For ZrHfO4 (P-4m2), we search for the biaxial strain in the (001) plane that brings the minimum direct gap to 4.11 eV, accepting any result within 0.03 eV. All runs use PBEsol in ABINIT. Runs are available at -2, -1, 0, +1 and +2 % and at no other settings.

At 0 %, the starting point, the calculation yields 4.33 eV. That is above the target. To learn which way to go we need a second point, and at -1 % the result is 4.39 eV. Since the last step took us away from the target, the next setting is +2 %, on the other side. It gives 3.89 eV. Fitting a straight line through the last two runs, we expect the target near +0.7 %. The closest setting available is +1 %, and there the result is 4.11 eV. With this result inside the tolerance, we stop after four runs.

Each of the runs above appears in the table below, in the order it was made.

<table>
<tr><th>strain (%)</th><th>minimum direct gap (eV)</th></tr>
<tr><td>0</td><td>4.33</td></tr>
<tr><td>-1</td><td>4.39</td></tr>
<tr><td>2</td><td>3.89</td></tr>
<tr><td>1</td><td>4.11</td></tr>
</table>